The target was a Young's modulus of 211.6 GPa, within 10.0 GPa. The candidates were 12 crystals of space group P4/mmm that contain palladium. I calculated one at a time, with PBEsol in VASP. Below is what earlier calculations give for the formation energy of each candidate.

| candidate | formation energy (eV/atom) |
|---|---|
| In2Pd | -0.37 |
| Rb2PdBr4 | -1.30 |
| PdMoSi2 | -0.36 |
| FePd3 | -0.07 |
| PdRh | 0.11 |
| K2PdF4 | -2.17 |
| VPd | -0.22 |
| Y3Zn2Pd | -0.54 |
| FePd | -0.03 |
| InAu2Pd | -0.29 |
| Hf3Pd5 | -0.81 |
| NiPd2Sn | -0.41 |

I chose by formation energy. In earlier results for crystals of space group P4/mmm that contain palladium, crystals with a higher formation energy mostly have a higher Young's modulus.

First up was PdRh. The result was 271.9 GPa.

The result was above the target. So I went to a lower formation energy and chose InAu2Pd (-0.29 eV/atom). That gave 85.9 GPa.

A straight line through the two latest results hits the target at a formation energy of about -0.02 eV/atom. The best match left is FePd, at -0.03 eV/atom, and it gave 236.0 GPa.

A straight line through the last two results puts the target at a formation energy of about -0.07 eV/atom. Of those left, FePd3 comes nearest, at -0.07 eV/atom. It gave 206.1 GPa.

This one fits, so I stopped here.